The task is to determine the biaxial strain in the (001) plane that brings the mean nearest-neighbour distance of Al4Cu15 (P4/mmm) to 2.5330 Å within 0.0010 Å. All runs use PET-OMat-S in UPET. Runs are available only at the following settings: 0, +1.5, +3 and +4.5 %.

At 0 %, the first result is 2.5459 Å.

The first run used an end setting of the range and the result was too high. Only settings on one side remain. The next run uses +3 %, which gives 2.5334 Å. The result meets the target of 2.5330 Å within tolerance. The search ends after two runs.